The goal is the biaxial strain in the (001) plane that brings the strain normal to the plane of ScAlGa2N4 (P-42m) to -0.578 %, within 0.100 %. We calculate with PBEsol in VASP 6.6.1. For this question, the data set offers runs at -1, -0.5, +0.5 and +1 % and nowhere else.

The first run, at +1 %, gives -1.298 %. The current value is too low, and a crystal that is stretched in a plane usually gets thinner across it. The search therefore continues with -0.5 %, where it finds 0.625 %.

A straight line through the last two runs reaches the target at about +0.44 %. The nearest available setting is +0.5 %, which gives -0.641 %. The target, -0.578 %, is reached within the tolerance, and the search stops.

The table below lists every run described above, in the order we made them.

```
strain (%),normal strain (%)
1,-1.298
-0.5,0.625
0.5,-0.641
```